Question: which of the 15 crystals of space group P-3m1 has a Debye temperature of 634 K, within 20 K? The Debye temperature is calculated with PET-OMat-S in UPET 0.3.1, one candidate at a time.

Already available for all candidates is the mean atomic mass:

```json
[
  {"candidate": "ZrSi2N3", "mean atomic mass (u)": 31.57},
  {"candidate": "HfTiVN3", "mean atomic mass (u)": 53.22},
  {"candidate": "La2TeS2", "mean atomic mass (u)": 93.91},
  {"candidate": "HfTiN2", "mean atomic mass (u)": 63.59},
  {"candidate": "SnPb2Te2Se", "mean atomic mass (u)": 144.55},
  {"candidate": "NiPd5", "mean atomic mass (u)": 98.47},
  {"candidate": "ZrHf2CN2", "mean atomic mass (u)": 81.37},
  {"candidate": "SnPb2S3", "mean atomic mass (u)": 104.88},
  {"candidate": "Ga3Ag2", "mean atomic mass (u)": 84.98},
  {"candidate": "CaMg2Sb2", "mean atomic mass (u)": 66.44},
  {"candidate": "TiWSe2", "mean atomic mass (u)": 97.41},
  {"candidate": "MgCd2Se2S", "mean atomic mass (u)": 73.19},
  {"candidate": "Co6Ag", "mean atomic mass (u)": 65.92},
  {"candidate": "Cr4WMo3N8", "mean atomic mass (u)": 49.48},
  {"candidate": "Ni2Pd", "mean atomic mass (u)": 74.60}
]
```

Among crystals of space group P-3m1, a higher mean atomic mass has mostly gone with a lower Debye temperature in earlier results. The choice of candidate follows this trend.

For Co6Ag, the first candidate, the Debye temperature is 397 K. Since the last result is too low, the next candidate has a lower mean atomic mass: Cr4WMo3N8, at 49.48 u, giving 717 K. Linear estimate from the last two results: mean atomic mass about 53.74 u. Closest remaining candidate: HfTiVN3, at 53.22 u. Result: 603 K. Result: no crystal found. From the results so far and the rule that guided the search, the wanted crystal should have a mean atomic mass between 49.48 u and 53.22 u. No untried candidate lies in this interval. Closest result: HfTiVN3, with 603 K.